The aim is to find the biaxial strain in the (010) plane that gives In4Au (Ccce) a density of 8.74 g/cm³, to within 0.01 g/cm³. Runs with r2SCAN in VASP 6.6.1 settle the question. Runs are available only at the following settings: -2, -1, 0, +1 and +2 %.

Starting at -1 %, the calculation gives 8.80 g/cm³. At this point the value is too high. We know that stretching a crystal usually lowers its density. Following that, the next choice is +1 %, and the result is 8.68 g/cm³. The last two runs, joined by a straight line, give an estimate of about 0.0 %. The next run therefore goes to 0 %, the nearest available setting, giving 8.74 g/cm³. This result is close enough to the target of 8.74 g/cm³, and the search stops after three runs.